Exercise: the mean nearest-neighbour distance of NaAuC2N2 (R-3) as a function of the pressure

Using VASP 6.6.1 and r2SCAN+rVV10, we search for the pressure at which NaAuC2N2 (R-3) reaches a mean nearest-neighbour distance of 1.4900 Å within 0.0010 Å. Calculations are available only at the following settings: 0, 2.5, 5, 7.5 and 10 GPa.

A first calculation at 5 GPa returns 1.4987 Å. So far the result is too high. We know that pressure usually brings the atoms closer together. Following that, the next run uses 10 GPa and yields 1.4881 Å. Now the target is bracketed by 5 GPa and 10 GPa. A run at 7.5 GPa yields 1.4932 Å. Between the neighbouring settings 7.5 GPa and 10 GPa lies the target, 1.4900 Å, but neither result is within the tolerance. The search therefore ends without a match. The closest is 10 GPa, giving 1.4881 Å. Interpolating in a straight line gives about 9.1 GPa.